Tuning the density of Fe2Ni5Cu (Pmmm) by biaxial strain in the (001) plane

We determine the biaxial strain in the (001) plane for which the density of Fe2Ni5Cu (Pmmm) equals 8.689 g/cm³ within 0.004 g/cm³, and we do so by running EAM calculations in LAMMPS. We can only run the calculations at -0.5, 0, +0.5 and +1 %.

The search starts at 0 %, where the result is 8.661 g/cm³.

The current value is too low, and stretching a crystal usually lowers its density. The next setting is therefore -0.5 %. It returns 8.691 g/cm³.

This lies within the tolerance of the target, so the search ends after two runs.